**A target band gap among crystals of space group Cmc2_1**

This search goes through 14 crystals of space group Cmc2_1 one at a time, calculating the band gap with HSE06@PBE in GPAW, until one reaches 0.861 eV within 0.200 eV. All structures were relaxed with PBE before these calculations.

The table lists the known mean atomic mass of every candidate.

| candidate | mean atomic mass (u) |
|---|---|
| LaTaO4 | 63.98 |
| SiAs2O5 | 32.24 |
| Ag2GeS3 | 64.09 |
| TaAlO4 | 45.32 |
| TaInO4 | 59.96 |
| LiSi2N3 | 17.52 |
| Ga3PN2 | 44.69 |
| Sr2YInTe5 | 113.00 |
| ZrGeTe4 | 112.38 |
| MgZnCdO3 | 41.68 |
| Al3AsN2 | 30.65 |
| HfGeTe4 | 126.92 |
| Ba2YInTe5 | 124.04 |
| Ga2InN3 | 49.38 |

Among earlier results for crystals of space group Cmc2_1, those with a higher mean atomic mass mostly have a smaller band gap, which guides the choice here.

We began with Ba2YInTe5, which gives 1.349 eV. The result is above the target, so we moved to HfGeTe4, whose mean atomic mass is higher at 126.92 u. It gives 0.906 eV. That identifies the crystal sought, and no further candidates are needed.